Among 13 films that contain nickel we look for a crystal whose work function is 4.733 eV to within 0.040 eV. Each candidate is calculated separately with r2SCAN+rVV10, using the unnamed plane-wave code. For each candidate, the table lists the mean nearest-neighbour distance obtained in earlier calculations.

```
candidate,crystal structure,film,mean nearest-neighbour distance (Å)
Ni3Si(311),Cu3Au type,4.2 Å,2.24
NiIrSi2(010),–,"12 Å, Ir at the surface",2.31
TiNiGe(110),half-Heusler,5.9 Å,2.37
CoNi2IrSi4(010),–,"12 Å, Co at the surface",2.28
Ta2Ni3(110),P4/nmm,4.4 Å,2.41
La2Ni2Sn(100),P4/mbm,3.7 Å,2.51
Al6CoNi3Ru2(010),Cmmm,12.5 Å,2.45
NiSn(100),Pnma,8.8 Å,2.51
MgGa3Ni4(10-10),R-3m,5.9 Å,2.39
Co2NiSi6(11-20),P-3m1,7.5 Å,2.29
Al6NiAg(010),–,"12 Å, Ni at the surface",2.58
Ni2Cu7(10-10),P-31m,7.5 Å,2.42
LiNiSO(11-20),P3m1,4.5 Å,1.97
```

For films that contain nickel, earlier results suggest that a larger mean nearest-neighbour distance usually comes with a smaller work function, so the choice follows that trend.

First, Co2NiSi6(11-20) is calculated, with a work function of 5.145 eV. A candidate with a larger mean nearest-neighbour distance should bring the value down. The next one is MgGa3Ni4(10-10), whose mean nearest-neighbour distance is 2.39 Å, and it gives 4.243 eV. From a linear estimate, the target corresponds to a mean nearest-neighbour distance of roughly 2.34 Å. We therefore calculate NiIrSi2(010), whose mean nearest-neighbour distance of 2.31 Å is nearest to this, and obtain 4.797 eV. This is too high, so a crystal with a larger mean nearest-neighbour distance is taken next: TiNiGe(110), with 2.37 Å. It gives 4.344 eV. The search ends here without a result. According to the results so far and the rule that guided the search, the mean nearest-neighbour distance of the wanted crystal should lie in the interval from 2.31 Å to 2.37 Å. No untried candidate has a mean nearest-neighbour distance in that interval. The closest value, 4.797 eV, belongs to NiIrSi2(010).